The film height of Nb2PdS6 (single layer) as a function of biaxial strain in its plane

The question for Nb2PdS6 (single layer) is which biaxial strain in its plane puts its film height at 3.569 Å, allowing 0.007 Å either way. We find out with PBE calculations in VASP 6.6.1. Only the settings 0, +1.2, +2.4 and +3.6 % were available for the calculations.

The first run, at 0 %, gives 3.664 Å. Because the starting setting was already at the edge of the range, a result that is too high leaves the search with only one direction to move in. Trying +1.2 % next gives 3.616 Å. A straight line through the last two runs reaches the target at about +2.4 %. The nearest available setting is +2.4 %, which gives 3.572 Å. Since the result now agrees with the target within the tolerance, no further runs are needed.

For reference, every run from this section is collected in the following table, in the order it was carried out.

<table>
<tr><th>strain (%)</th><th>height (Å)</th></tr>
<tr><td>0</td><td>3.664</td></tr>
<tr><td>1.2</td><td>3.616</td></tr>
<tr><td>2.4</td><td>3.572</td></tr>
</table>